This section searches 8 crystals that contain iron for a crystal with a volume per atom of 12.015 Å³, to within 0.400 Å³. Each candidate in turn is calculated in Quantum ESPRESSO 7.5 with PBEsol.

Already available for all candidates is the mean atomic mass, listed in the following table.

| candidate | structure | mean atomic mass (u) |
|---|---|---|
| MnFeNi2 | Pmmm | 57.04 |
| AlFeAs2Se6 | R3m | 70.65 |
| FeNiPdPt | P2/m | 104.01 |
| Mn3Fe4 | R-3m | 55.46 |
| Fe3Ir6Si2Ge | P-3m1 | 120.80 |
| Fe2SiGe | P2_1 | 53.10 |
| La2ScFeO6 | P4/mmm | 47.46 |
| Y6Fe3Cu | P-3 | 76.45 |

Earlier results for crystals that contain iron show that those with a higher mean atomic mass mostly have a larger volume per atom. This trend guides the choice of candidates.

We begin with AlFeAs2Se6, which gives 24.955 Å³. Since the value exceeds the target, the search moves to La2ScFeO6, whose mean atomic mass of 47.46 u is lower. Its result is 11.976 Å³. That matches the target of 12.015 Å³ within the tolerance, so this is the crystal that was looked for.